## Pt3Sn (Cu3Au type): volume per atom controlled by biaxial strain in the (110) plane

To locate the biaxial strain in the (110) plane that brings the volume per atom of Pt3Sn (Cu3Au type) to 16.029 Å³ (tolerance 0.020 Å³), we carried out a series of PBEsol calculations with VASP. Calculations are available only at the following settings: -2.25, -1.5, -0.75 and 0 %.

The first run, at 0 %, gives 16.079 Å³. Because stretching a crystal usually gives it more volume, a value that is too high indicates on which side the target lies. The next run was therefore made at −1.5 % and yielded 15.899 Å³. A straight line through the last two runs reaches the target at about −0.42 %. The nearest available setting, −0.75 %, gives 15.981 Å³. Neither −0.75 % nor 0 %, although adjacent and bracketing the target of 16.029 Å³, yields a result within the tolerance. The closest is obtained with −0.75 %, at 15.981 Å³. A linear estimate between the two results gives about −0.38 % for the point at which the target would be met.